The question is at which biaxial strain in the (001) plane the volume per atom of Ta5NbC6 (Pmmm) reaches 11.349 Å³, within 0.020 Å³. Calculations with PET-MAD-S 1.6 in UPET 0.3.1 are used to answer it. The accessible settings are limited to -1.5, -0.75, 0, +0.75 and +1.5 %, and the answer is therefore confined to these values.

Starting at 0 %, the calculation yielded 11.128 Å³. Since the value so far is too low and stretching a crystal usually gives it more volume, the search continued with +0.75 %. This run gave 11.234 Å³. The last two results, joined by a straight line, indicate roughly +1.56 %. At +1.5 %, the closest setting, the result was 11.338 Å³. The result agrees with the target of 11.349 Å³ within the tolerance, so no further runs are needed. The search took three runs.